We want the density of TaSi4Ge2C3 (P3m1) to equal 5.36 g/cm³, within 0.01 g/cm³. The setting we vary is the pressure. Each run is an rVV10 calculation in the unnamed plane-wave code. Keep in mind that only a few settings are available. They are 0, 0.5, 1 and 2 GPa.

First we try 1 GPa. We obtain 5.42 g/cm³. The current value is too high. Here the physics helps, since pressure raises the density. The next setting is therefore 0.5 GPa. It gives 5.39 g/cm³. Draw a straight line through the last two runs. It reaches the target at about 0.00 GPa. The nearest available setting is 0 GPa, which gives 5.36 g/cm³. We have hit the target within the tolerance. The search is over.